Selecting from crystals of space group P3_121 by density

Among 15 crystals of space group P3_121, I searched for one whose density is 19.6 g/cm³ to within 0.3 g/cm³. Each candidate was calculated separately with PBEsol in VASP.

I list the candidates with their mean atomic mass, which was available before the search.

| candidate | mean atomic mass (u) |
|---|---|
| Mg | 24.3 |
| Sc | 45.0 |
| Cl | 35.5 |
| Be | 9.0 |
| I | 126.9 |
| W | 183.8 |
| Cu | 63.5 |
| Ca | 40.1 |
| Cs | 132.9 |
| S | 32.1 |
| Sr | 87.6 |
| B | 10.8 |
| Li | 6.9 |
| SiO2 | 20.0 |
| HgTe | 164.1 |

I guide the choice by a trend seen in earlier results for crystals of space group P3_121: those with a higher mean atomic mass mostly have a higher density.

Starting candidate: SiO2, result 2.6 g/cm³. To bring the value up, I picked W, with a higher mean atomic mass (183.8 u), and got 19.4 g/cm³. That matches the target of 19.6 g/cm³ within the tolerance, so this is the crystal I was after.